For Al5As2P3 (I-4m2), the mean nearest-neighbour distance depends on the biaxial strain in the (110) plane. Using rSCAN in VASP, we search for the biaxial strain in the (110) plane that gives 2.391 Å, within 0.001 Å. Consider only -2.25, -1.5, -0.75 and 0 %, since runs at any other setting are not possible here.

We begin at 0 % and obtain 2.398 Å. With the value too high, the next setting is chosen on the side indicated by the fact that stretching a crystal usually moves its atoms apart. This is -1.5 %, and the result is 2.385 Å.

Drawing a straight line through the last two results puts the target near -0.81 %. The closest setting available is -0.75 %. It gives 2.391 Å. The tolerance is satisfied, and the search is complete.